The aim is a volume per atom of 29.5 Å³ for In4Sb3As (P-43m), within 0.4 Å³. The share of Sb replaced by P required is searched for with PET-OMat-S in UPET 0.3.1. Calculations are available for 0, 33.3, 66.7 and 100 % only.

The search is started at 0 %, which gives 34.7 Å³. A value that is too high was obtained in the first run, which used the extreme setting. Only one side is therefore left, and 66.7 % is run next, giving 29.6 Å³. This is within the tolerance, and the search is ended.